### Adjustment of share of Ge replaced by Sn to reach a target lattice parameter b in SiGe (Pmma)

The aim is to determine at which share of Ge replaced by Sn the lattice parameter b of SiGe (Pmma) reaches 4.116 Å, within 0.020 Å. This is addressed with calculations at the PBE level in VASP. Calculations are available only at 0, 25, 50, 75 and 100 %.

The search begins at 25 %, where the result is 4.044 Å. The value lies below the target, but with only one point the direction in which to proceed is undetermined. A run at 0 % gives 3.962 Å. A linear estimate from the last two runs places the target at about 47 %. The run is made at 50 %, the nearest available setting, and gives 4.119 Å. The result meets the target of 4.116 Å within the tolerance, so the search stops after three runs.